**Si3Ge (R3m): adjusting biaxial strain in the (0001) plane to reach a set mean nearest-neighbour distance**

We looked for the biaxial strain in the (0001) plane at which Si3Ge (R3m) has a mean nearest-neighbour distance of 2.3286 Å, to within 0.0020 Å, using LDA in CP2K 2026.2. Only the settings -2, -1, 0, +1 and +2 % were available for the runs.

The search began at -2 %. The result was 2.3214 Å.

Because stretching a crystal usually moves its atoms apart and the last result was too low, the next setting followed directly: -1 %. Its run gave 2.3329 Å.

Neither -2 % nor -1 % gave a result within the tolerance, although 2.3286 Å lay between their results and no setting exists between them. The nearer one was -1 %, at 2.3329 Å. Interpolating linearly gave roughly -1.4 % for the target.